At what biaxial strain in the (001) plane is the maximum zone-centre phonon frequency without LO shift of GaBAs2 (P-4m2) equal to 612.98 cm⁻¹, within 1.00 cm⁻¹? PBEsol calculations in GPAW give the answer. Runs are possible only at the following settings: -2, -1, 0, +1 and +2 %.

The search starts at 0 %, with a result of 606.10 cm⁻¹.

That is too low, and one run does not show which way to go. A second run at -1 % gives 613.00 cm⁻¹.

This meets the target of 612.98 cm⁻¹ within the tolerance, and the search ends after two runs.